# Uniaxial stress of RbNaS (P4/nmm) as a function of strain along [001] under uniaxial stress

At what strain along [001] under uniaxial stress does the uniaxial stress of RbNaS (P4/nmm) reach −0.121 GPa, within 0.030 GPa? Calculations with r2SCAN in GPAW are used to answer this. The available settings are limited to -1, -0.5, +0.5 and +1 %.

The first run, at −1 %, gives −0.249 GPa. Given that more stretching needs more tensile stress and that the present value is too low, the next run uses +0.5 %. Its result is 0.128 GPa. A straight line through the two latest runs meets the target at roughly −0.49 %. The next run is therefore at −0.5 %, the nearest available setting, giving −0.124 GPa. This meets the target of −0.121 GPa within the tolerance, and no further runs are needed.